For NaLiTaNbO6 (C2), the question is which biaxial strain in the (100) plane yields an in-plane stress of −2.54 GPa, within 0.30 GPa. The answer is sought through SevenNet-l3i5 calculations performed with SevenNet 0.13.0. Results can be obtained at -2, -1, +1 and +2 %. Intermediate or additional settings are not available.

Starting at −1 %, the value obtained is −1.31 GPa. At this stage the result is too high. It is known that more stretching needs more tensile stress. The search therefore moves to −2 %, where the value is −2.68 GPa.

The value is sufficiently close to the target of −2.54 GPa, and the search is complete after two runs. Interpolation between the calculated points gives about −1.90 % for a value of exactly −2.54 GPa.